Search among 9 crystals that contain hydrogen for a band gap of 6.498 eV, tolerance 0.100 eV. Each candidate run separately with PBE0 in Quantum ESPRESSO. Crystal structures: relaxed with r2SCAN first. The values here were calculated on those.

Mean atomic mass for all candidates, known beforehand:

```
candidate  structure  mean atomic mass (u)
RbKH2         P4/mmm                    32
RbLiH2        P4/mmm                    24
MgCdB4H16       Cmm2                     9
MgH2          rutile                     9
MgB2H8        P4_2nm                     5
Mg2FeH6        Fm-3m                    12
RbNaH2        P4/mmm                    28
CdB2H8        P4_2nm                    13
CsRbH2        P4/mmm                    55
```

We pick using a trend seen before in crystals that contain hydrogen. Those with a higher mean atomic mass mostly have a smaller band gap. The trend is not assumed beyond crystals that contain hydrogen.

1. Run 1 is CdB2H8. Its band gap comes out at 5.705 eV.
2. This is below the target, so a crystal with a lower mean atomic mass is next: MgB2H8, with 5 u. It gives 7.435 eV.
3. Too high. Next comes MgCdB4H16, whose mean atomic mass is higher at 9 u. Its result is 6.550 eV.

The crystal we looked for is found. The search ends.